For ZrHfSiO6 (P2), the pressure is varied until the mean nearest-neighbour distance comes to 1.7667 Å within 0.0005 Å. Method: PBEsol, program: SIESTA 5.4.2. Runs are possible only at the following settings: 0, 0.5, 1, 1.5 and 2 GPa.

A first run at 0 GPa gives 1.7698 Å. Result so far: too high. It is known that pressure usually brings the atoms closer together. Accordingly, 1 GPa was run next and gave 1.7653 Å. The last two runs, joined by a straight line, put the target near 0.69 GPa. At 0.5 GPa, the nearest available setting, 1.7676 Å is obtained. Neither 0.5 GPa nor 1 GPa gives a result within the tolerance, although the target of 1.7667 Å lies between their results and no setting exists between the two. Closest result: 1.7676 Å, for 0.5 GPa. The target would be reached at about 0.70 GPa on a straight line between the two results.